Aim: find the pressure at which GaAuTeS (R3m) has a volume per atom of 24.79 Å³ (tolerance 0.03 Å³). Method: PBE+D3(BJ), run in VASP. Calculations are limited to the settings 0, 0.5, 1 and 1.5 GPa.

First run at 0 GPa: 25.46 Å³. As the value is too high and pressure lowers the volume per atom, the search moves to 1 GPa. This gives 25.01 Å³. Drawing a straight line through the last two points puts the target near 1.49 GPa. The closest setting on offer is 1.5 GPa. Result: 24.81 Å³. This is close enough to 24.79 Å³, so the search ends here, after three runs.